# Setting the lattice parameter a of Ge (diamond): a search over share of Ge replaced by Si

Target: a lattice parameter a of 5.6392 Å for Ge (diamond), within 0.0200 Å. Variable: share of Ge replaced by Si. Method: revTPSS in VASP. The available settings are limited to 0, 37.5, 62.5, 75 and 100 %.

First run, at 0 %: 5.7071 Å. Run one sat at the edge of the available settings and came out too high. With one side left to search, 37.5 % is next. Result: 5.5979 Å. The search stops with no accepted setting. The results for 0 % and 37.5 %, which are neighbouring settings, enclose the target of 5.6392 Å, but both miss the tolerance. 37.5 % gives the nearest value, 5.5979 Å. A linear estimate places the target near 23 %.